A search among crystals of space group I-4 for a given volume per atom

Among 12 crystals of space group I-4, the target is a volume per atom of 11.97 Å³ to within 0.80 Å³. Calculations use MACE-MPA-0 in MACE and treat one candidate at a time. The following table gives the known mean atomic mass of every candidate.

| candidate | mean atomic mass (u) |
|---|---|
| SrCaTaGaO6 | 47.44 |
| BaSrHfSnO6 | 61.81 |
| Si4GeSnC2 | 40.96 |
| NiCu2SnS4 | 54.09 |
| GaAuGeTe4 | 121.39 |
| Mg2SiGeAs4 | 56.13 |
| SrZrOsPbO6 | 67.23 |
| LaYScAlO6 | 39.57 |
| Ga4InAs5 | 76.83 |
| CaCu2GeTe4 | 93.77 |
| InAgGeSe4 | 87.31 |
| LiAgB2Se4 | 56.54 |

Among crystals of space group I-4, a higher mean atomic mass has mostly gone with a larger volume per atom in earlier results, and the search uses this as a guide. First, CaCu2GeTe4 is calculated. Its volume per atom is 31.58 Å³. Since the value is above the target, the next candidate has a lower mean atomic mass: LaYScAlO6 at 39.57 u, giving 11.87 Å³. This crystal meets the target of 11.97 Å³, and the search stops here.